### Which thickness of a film with (110) faces brings YSc4N5 (I4/m) to the target minimum direct gap?

Using LAK in VASP 6.6.1, we look for the thickness of a film with (110) faces at which YSc4N5 (I4/m) has a minimum direct gap of 0.91 eV, give or take 0.04 eV. Before these calculations, all structures were relaxed with PBEsol. We can only run the calculation at 5.1, 10.2, 15.3 and 20.4 Å.

To begin with, we calculate at 10.2 Å and get 1.11 eV. We are above the target but do not yet know which way to go, so we also run at 15.3 Å. That gives 0.88 eV. That is inside the tolerance for a target of 0.91 eV, so we stop after two runs.